**A target band gap among crystals of space group Cm that contain nitrogen**

The search covers 9 crystals of space group Cm that contain nitrogen. For each candidate, GPAW 26.7.0 calculates the band gap with RPBE. The target is 0.978 eV, with a tolerance of 0.100 eV. The structures used here come from a prior relaxation with PBEsol. For all candidates, the mean atomic mass is known in advance. It is listed in the following table.

| candidate | mean atomic mass (u) |
|---|---|
| AlGa3In2N6 | 45.82 |
| Al2GaB2N5 | 21.53 |
| GaInN2 | 53.14 |
| Ta4Nb2N3 | 105.74 |
| Sc2AlGaIn2N6 | 41.69 |
| Y2Sc3AlN6 | 35.31 |
| SiGeN2O | 28.95 |
| ScAlGa2In2N6 | 43.76 |
| YAl2Ga4InN8 | 40.54 |

In earlier results for crystals of space group Cm that contain nitrogen, the mean atomic mass and the band gap mostly move in opposite directions. Candidates with a higher mean atomic mass are therefore expected to have a smaller band gap. This guides the choice.

ScAlGa2In2N6 is calculated first. It gives 1.430 eV. This result is too high. The next candidate therefore has a higher mean atomic mass. It is GaInN2, with a mean atomic mass of 53.14 u. Its result is 0.566 eV. The last two results define a straight line in mean atomic mass. This line meets the target near 48.67 u. AlGa3In2N6 is nearest to that, at 45.82 u, and gives 1.210 eV. Search outcome: no match. The wanted crystal should have a mean atomic mass between 45.82 u and 53.14 u, according to the results and the rule that guided the search. The remaining candidates all lie outside this range. Of the crystals computed, AlGa3In2N6 came closest, with 1.210 eV.